Here there are 10 films that contain molybdenum, and the goal is the one whose density of states near the Fermi level comes to 0.45 states/eV per atom, within 0.02 states/eV per atom. Each candidate is calculated separately with PBEsol, using the unnamed plane-wave code. From earlier calculations we already know the mean nearest-neighbour distance of each candidate, which is listed here:

```
candidate        crystal structure                    film  mean nearest-neighbour distance (Å)
W4Mo(0001)                    R-3m                  18.2 Å                               2.6436
ReMoTe2S2(110)                Imm2                   5.0 Å                               2.4519
NbMoAs2(10-10)               P-3m1                   8.6 Å                               2.4861
NaMoO2(11-20)                 R-3m                   7.1 Å                               2.1022
TiNb2Mo3(110)               P4/mmm                   4.5 Å                               2.5909
VWMo3C5(010)                     –  14 Å, V at the surface                               2.1172
TiNi2Pt2Mo(010)                 Cm                   5.5 Å                               2.4565
NbAlMo(11-20)                 P3m1                   6.8 Å                               2.6457
MoAs2(010)                    C2/m                   8.2 Å                               2.5300
Mo2C(10-10)                  P-31m                  13.5 Å                               2.0661
```

So, going by earlier results for films that contain molybdenum, a larger mean nearest-neighbour distance mostly means a higher density of states near the Fermi level, and that is how the candidate is chosen. Our first pick is VWMo3C5(010). It comes out at 0.36 states/eV per atom. The value is too low. The next choice is therefore ReMoTe2S2(110), which has a larger mean nearest-neighbour distance of 2.4519 Å, and its result is 0.46 states/eV per atom. That settles it: this crystal is the one we were looking for.